The aim is to find, among 9 crystals of space group Pmn2_1, one with a minimum direct gap of 1.69 eV to within 0.20 eV. I compute the minimum direct gap for one candidate at a time using r2SCAN in VASP. The structures used here had been relaxed beforehand with PBE, a different method.

The mean atomic mass is already known for every candidate and is listed below.

\begin{tabular}{lr}
\hline
candidate & mean atomic mass (u) \\
\hline
Li3TaO4 & 33 \\
CdSO4 & 35 \\
Li3BiO4 & 37 \\
Al2SeS & 41 \\
Li3AsO4 & 20 \\
HfTiO4 & 48 \\
WSnO5 & 55 \\
Li3PO4 & 14 \\
Li3SbO4 & 26 \\
\hline
\end{tabular}

Among crystals of space group Pmn2_1, a higher mean atomic mass has mostly gone with a smaller minimum direct gap in earlier results, and I rely on this to choose among the candidates.

For the first candidate, Li3PO4, the calculation gives 6.73 eV.

Too high. A crystal with a higher mean atomic mass comes next, namely HfTiO4 at 48 u, which gives 2.51 eV.

A linear estimate from the last two points gives a mean atomic mass of about 55 u. I therefore calculate WSnO5, with 55 u the closest remaining, and get 1.56 eV.

The value agrees with 1.69 eV within the tolerance, so this crystal is the answer to the search.